**Finding the biaxial strain in the (001) plane for a target birefringence in NaH (rock salt)**

At which biaxial strain in the (001) plane does the birefringence of NaH (rock salt) reach 0.0094, within 0.0009? We answer this with PBEsol calculations in VASP 6.6.1. The calculations can be run at -1, -0.5, 0, +0.5 and +1 % and at no other settings.

At 0 %, the calculation gives 0.0000.

Too low, but one run alone gives no direction. A second run at +1 % gives -0.0089.

The last two runs, joined by a straight line, point to about -1.06 %. The closest setting we can use is -1 %, giving 0.0091.

This meets the target of 0.0094 within tolerance, and the search ends after three runs in total.